# Finding the biaxial strain in the (0001) plane that gives SrGaSnH (P3m1) the wanted elastic constant C12

We're searching for the biaxial strain in the (0001) plane that gives SrGaSnH (P3m1) an elastic constant C12 of 26 GPa, plus or minus 1 GPa, by running PBEsol in Quantum ESPRESSO 7.5 at several settings. Runs exist for -0.8, 0, +0.8 and +1.6 %. Those are the only settings we can pick from.

We start at 0 % and get 30 GPa. The result is too high. To find out which direction helps, we make a second run at -0.8 %, which comes out at 33 GPa.

If we draw a straight line through the last two runs, it reaches the target at about +1.07 %. The nearest setting we can use is +0.8 %, and that gives 26 GPa. That is within the tolerance, so the search ends here, after three runs.

The table below gathers the runs we just walked through, listed in the order they were done.

```
strain (%)  C12 (GPa)
0                  30
-0.8               33
0.8                26
```